At which biaxial strain in the (001) plane does the minimum direct gap of Al2Ga5InN8 (I-4m2) come to 2.95 eV, to within 0.01 eV? Calculations with GLLB-SC in GPAW are used to answer this. The calculations start from structures that had already been relaxed at the PBEsol level. Calculations are available only at the following settings: -0.5, 0, +0.5 and +1 %.

A first calculation at 0 % returns 3.02 eV.

As the result exceeds the target and the direction of change is not yet known, a further run follows at -0.5 %, giving 3.10 eV.

From the last two runs, a linear estimate puts the target at about +0.44 %. Of the settings available, +0.5 % lies closest, and there the result is 2.95 eV.

This value meets the target of 2.95 eV within the tolerance, which concludes the search.